Goal for ZnSiSbAs (R3m): find the biaxial strain in the (0001) plane that gives a density of 4.708 g/cm³, to within 0.007 g/cm³. Runs are done in VASP 6.6.1 at the PBE level. We can set up runs at -1, -0.5, 0, +0.5 and +1 % and at no other setting.

Run 1, at -1 %, yields 4.745 g/cm³. So far the value is too high. Known from physics: stretching a crystal usually lowers its density. Next run uses 0 % and gives 4.679 g/cm³. Straight-line estimate: -0.44 %. The run at -0.5 %, nearest to it, yields 4.712 g/cm³. This meets the target of 4.708 g/cm³. Search ends.